The question is which strain along [001] under uniaxial stress gives Zn2SeS (P-4m2) a band gap of 2.529 eV, allowing 0.007 eV. It is settled by GLLB-SC calculations in GPAW. The crystal structures had been relaxed with PBE before these calculations. The data cover the settings -1.2, 0, +1.2 and +2.4 % and no others.

At 0 %, the starting point, the result is 2.629 eV. The result exceeds the target. To find the direction, a second run follows at +2.4 % and yields 2.531 eV. With that, the result lies within the tolerance, and the search stops after two runs.